## Locating a target longitudinal speed of sound among crystals that contain rubidium

The search is for a crystal among 16 crystals that contain rubidium whose longitudinal speed of sound is 3.12 km/s, within 0.05 km/s. Candidates are calculated one at a time with PET-MAD-S 1.6+D3(BJ) in UPET.

Earlier calculations give the volume per atom of each candidate, as listed below.

```
candidate             volume per atom (Å³)
Rb2KF3 (C2/c)                        20.75
Rb4PdPtC4 (C2/m)                     25.44
Cs4RbCa2As3 (I4/mmm)                 37.87
CsRb4Ca2As3 (I4/mmm)                 35.80
CsRbSnF6 (P3m1)                      17.70
Rb8Se3S (Pm-3m)                      41.06
CsRbTiF6 (P3m1)                      16.87
Rb2B2SeS5 (P2_1)                     23.16
Rb5KF6 (C2/m)                        21.29
CsRbSnCl6 (F-43m)                    29.30
RbYF4 (R-3m)                         16.74
Rb2Ca2BrCl5 (Cmmm)                   31.34
Rb4TiPtH12 (P-3m1)                   15.26
Cs3Rb2Ca2As3 (Imm2)                  37.24
Rb8SeS3 (Pm-3m)                      38.96
Rb4B4Se5S7 (P1)                      23.91
```

The choice of candidates rests on earlier results for crystals that contain rubidium: in these, a larger volume per atom usually comes with a lower longitudinal speed of sound.

First, Rb2KF3 is calculated. Its longitudinal speed of sound comes out as 3.96 km/s. This is too high, so a crystal with a larger volume per atom comes next: CsRb4Ca2As3, with a volume per atom of 35.80 Å³. It gives 3.40 km/s. The result is too high. The next candidate therefore has a larger volume per atom: Rb8SeS3, at 38.96 Å³, which gives 3.03 km/s. A straight line through the last two results puts the target at a volume per atom of about 38.19 Å³. Among the crystals left, Cs4RbCa2As3 comes nearest, with 37.87 Å³, and it gives 3.10 km/s. The result agrees with 3.12 km/s within the tolerance, which identifies this crystal as the one sought.